This search looks for the pressure that gives Zn3Pt3Sb2 (Pmm2) a lattice parameter b of 5.98 Å, within 0.01 Å. All runs use PET-OMAD-S in UPET 0.3.1. The available settings are 0, 2, 4 and 8 GPa, and no others can be run.

We start at 2 GPa and get 6.03 Å. We know that pressure usually shortens the lattice parameters. With the current value too high, that points toward 8 GPa, which comes out at 5.89 Å. A straight line through the last two runs reaches the target at about 4.1 GPa. The nearest available setting is 4 GPa, which gives 5.98 Å. With that, the result is inside the tolerance and no further runs are needed.

The table below collects every run from this page, in the order they were made.

```
pressure (GPa),b (Å)
2,6.03
8,5.89
4,5.98
```